Finding the pressure that gives SnH20Se2C8Cl4 (P2_1/c) the wanted lattice parameter c

The question is simple to state: what pressure gives SnH20Se2C8Cl4 (P2_1/c) a lattice parameter c of 10.124 Å, to within 0.010 Å? Calculations with rVV10 in the unnamed code provide the answer. The settings at which I am able to carry out runs are 0, 0.5, 1 and 2 GPa.

At 0 GPa the calculation gives 10.293 Å. My result is too high at this point. Since pressure usually shortens the lattice parameters, the next setting should be 0.5 GPa. It gives 10.203 Å.

Fitting a straight line through the two latest runs, I estimate 0.94 GPa. At 1 GPa, the closest setting available, the value is 10.123 Å. This result lies within the tolerance of the target value, so no further run is needed.